Calculations with PBE in the unnamed plane-wave code are used to find the biaxial strain in the (010) plane at which the band gap of WPb3BrClO5 (Cmcm) matches 2.34 eV, with a tolerance of 0.01 eV. Runs were possible at -3, -2, -1 and 0 % only, and the discussion below is confined to these settings.

Beginning at 0 %, the first run returns 2.53 eV. The value obtained at the extreme setting used first is too high. This leaves only the settings on one side to be examined, beginning with -2 %, for which the calculation gives 2.41 eV. A straight line through the last two results reaches the target at about -3.2 %. The nearest available setting is -3 %, which gives 2.34 eV. This lies within the tolerance, and the search therefore ends after three runs.